Among 10 crystals that contain nitrogen, one with a band gap of 4.90 eV, within 0.20 eV, was sought. Candidates were calculated one after another with PBE+D4, using CP2K. All crystals were taken in structures that had already been relaxed with LDA. The candidates are listed below with their known mean atomic mass.

| candidate | structure | mean atomic mass (u) |
|---|---|---|
| Si3N4 | P31c | 20.04 |
| GaInN2 | Pmn2_1 | 53.14 |
| Si3N4 | I-43d | 20.04 |
| Si3N4 | Fd-3m | 20.04 |
| InN | wurtzite | 64.41 |
| GaInN2 | P3m1 | 53.14 |
| GaInN2 | Cm | 53.14 |
| GaInN2 | Pmc2_1 | 53.14 |
| Si3N4 | P6_3/m | 20.04 |
| Al2In2PN3 | Pmm2 | 44.57 |

Earlier results for crystals that contain nitrogen showed that those with a higher mean atomic mass mostly had a smaller band gap, and this guided the choice of candidates.

The calculation for GaInN2 (Pmn2_1), the starting candidate, gave 0.57 eV. The value lay below the target, so Si3N4 (P31c), with a lower mean atomic mass (20.04 u), followed. It gave 4.83 eV. The search ended here, since this was the crystal that had been sought.